Selection among crystals that contain germanium of a crystal with a prescribed longitudinal speed of sound

One of 10 crystals that contain germanium with a longitudinal speed of sound of 4.01 km/s, within a tolerance of 0.10 km/s, is sought. The candidates are calculated in turn with r2SCAN, using VASP.

Values of the volume per atom are available from earlier calculations for all candidates and are summarised in the following table.

| candidate | structure | volume per atom (Å³) |
|---|---|---|
| GeO2 | P3_121 | 13.720 |
| BeAg2GeS4 | I-42m | 19.726 |
| Mg4SiGe | P4/mmm | 21.243 |
| Be2SiGeAsP3 | P1 | 17.610 |
| GeSnS4 | I-4 | 26.481 |
| WGe2 | I4/mmm | 15.065 |
| Ga2CdGeAs4 | I-42m | 24.009 |
| SiGe2Pb | P-4m2 | 26.011 |
| GeSnO4 | Cmmm | 10.721 |
| SrAlGeH | P3m1 | 19.420 |

Among crystals that contain germanium, earlier results indicate that the longitudinal speed of sound is mostly lower where the volume per atom is larger. The candidates are selected with this in mind.

The search begins with GeSnO4, and its longitudinal speed of sound is found to be 7.68 km/s. This result is too high, so a crystal with a larger volume per atom is taken next: Ga2CdGeAs4, with a volume per atom of 24.009 Å³. It gives 4.68 km/s. A crystal with a larger volume per atom is needed because the last value is too high. The choice falls on GeSnS4 (volume per atom 26.481 Å³), which gives 3.23 km/s. From a straight line through the two most recent results, a volume per atom of about 25.151 Å³ is expected to meet the target. The next candidate is SiGe2Pb, whose volume per atom of 26.011 Å³ comes closest, and the result is 4.17 km/s. The search closes without a crystal being identified. From the values computed so far and from the guiding rule, a volume per atom between 26.011 Å³ and 26.481 Å³ is indicated for the sought crystal. No candidate that remains untried lies within this range. The nearest value, 4.17 km/s, was found for SiGe2Pb.